This brief looks for the pressure at which MgCu2SiO4 (P-3m1) has a volume per atom of 10.80 Å³, to within 0.03 Å³. The calculations use PBE and are run with VASP 6.6.1. For reference, the available settings are 0, 3, 6 and 9 GPa, and no others.

The first run, at 0 GPa, gives 11.03 Å³.

So far the result is too high, and pressure lowers the volume per atom. The search therefore continues with 6 GPa, and the value becomes 10.54 Å³.

The last two points define a straight line that meets the target at about 2.8 GPa. At 3 GPa, the closest available setting, the value is 10.78 Å³.

This lies within the tolerance, so the search ends after three runs.